Volume per atom of AlBN2 (P3m1) as a function of share of Al replaced by In

Which share of Al replaced by In gives AlBN2 (P3m1) a volume per atom of 8.26 Å³ within 0.10 Å³? Calculations with PBEsol in ABINIT answer this. Runs are restricted to 0, 33.3, 66.7 and 100 %, with no intermediate settings possible.

We start at 33.3 % and obtain 8.89 Å³. This is too high, and one run does not show which way to go. A second run at 0 % gives 8.21 Å³. That matches the target of 8.26 Å³ within the tolerance, and the search stops here.